Locating the biaxial strain in the (111) plane that yields a desired birefringence for AlAs (zinc blende)

At which biaxial strain in the (111) plane does the birefringence of AlAs (zinc blende) reach -0.003, within 0.004? We answer this with r2SCAN+D4 calculations in the unnamed plane-wave code. Runs can be carried out only at -2, -1, 0, +1 and +2 %, with no intermediate settings.

Starting from +2 %, the calculation gives -0.043. The opening run at the edge of the range produced a value that is too low. With one side excluded, the search continues at +1 %, which yields -0.021.

Drawing a straight line through the last two results points to about +0.2 %. The run at 0 %, closest to this, gives 0.000. This lies within the tolerance, and the search ends after three runs.